# A search of crystals of four elements for a given elastic constant C11

Among 11 crystals of four elements, one with an elastic constant C11 of 196 GPa, within 10 GPa, is sought. Calculations use r2SCAN in VASP 6.6.1, one candidate per run.

Earlier calculations provide the following volumes per atom for the candidates.

| candidate | volume per atom (Å³) |
|---|---|
| Al3CuAs2S2 (P-4m2) | 20.51 |
| Al2CuAgO4 (P-6m2) | 10.45 |
| Ba2TiPbO6 (Fm-3m) | 14.18 |
| KMgScN2 (P-4m2) | 19.16 |
| ZrNbCN (P4/mmm) | 11.70 |
| AlGaInSb3 (P6_3mc) | 31.17 |
| CsGeI2Cl (P4/mmm) | 37.89 |
| Ba2WMoO6 (Fm-3m) | 13.55 |
| Rb2NbSbO6 (Fm-3m) | 13.07 |
| BaSbPO2 (P4/mmm) | 18.29 |
| Sr2FeRuO6 (Fm-3m) | 12.17 |

For crystals of four elements, earlier results link a larger volume per atom to a lower elastic constant C11 in most cases. This trend guides which candidate comes next. The search starts with CsGeI2Cl: elastic constant C11 is 50 GPa. To raise the value, AlGaInSb3 (volume per atom 31.17 Å³, so smaller) is tried: 91 GPa. Linear estimate: volume per atom near 13.96 Å³. The nearest remaining candidate, Ba2TiPbO6 at 14.18 Å³, gives 268 GPa. A straight line through the last two results puts the target at a volume per atom of about 21.09 Å³. Closest among those left is Al3CuAs2S2 (20.51 Å³), which gives 151 GPa. A straight-line estimate gives a volume per atom of about 18.08 Å³. Of the remaining candidates, BaSbPO2 at 18.29 Å³ is nearest. Result: 192 GPa. The result lies within the tolerance, so the search stops at this crystal.